## Adjusting biaxial strain in the (010) plane to obtain a given density for NiGe (Pnma)

At which biaxial strain in the (010) plane does the density of NiGe (Pnma) come to 8.336 g/cm³, within 0.009 g/cm³? I settle this with PBEsol calculations in the unnamed code. The protocol allows runs at -0.8, 0, +0.8 and +1.6 % and at no other settings.

Run 1 is at +1.6 %. It gives 8.247 g/cm³. The last run left the value too low. Given that stretching a crystal usually lowers its density, the next setting should be 0 %. With it I get 8.320 g/cm³.

The last change was correct in direction but insufficient. The run at -0.8 % gives 8.365 g/cm³. The search ends without a match. Neighbouring settings -0.8 % and 0 % bracket the target of 8.336 g/cm³, yet both results stay outside the tolerance. I record 0 % as the closest, with 8.320 g/cm³, and note that linear interpolation puts the target at about -0.28 %.